The volume per atom of LaAlO3 (I4/mcm) as a function of strain along [001] under uniaxial stress

The question here concerns LaAlO3 (I4/mcm): for what strain along [001] under uniaxial stress is its volume per atom equal to 11.10 Å³, within 0.01 Å³? I address it with PBE, as implemented in Quantum ESPRESSO. Calculations are available only at the following settings: 0, +1, +2 and +3 %.

The run at +3 %, with which I began, gives 11.24 Å³. The search has so far produced a value that is too high. As stretching a crystal usually gives it more volume, the setting to try next is +2 %. Its result is 11.19 Å³.

On a linear estimate from the last two runs, the target lies at about +0.2 %. The next run was therefore at 0 %, which is as close as the settings allow, and it gives 11.10 Å³. With this result inside the tolerance, no further runs are needed. The search took three runs.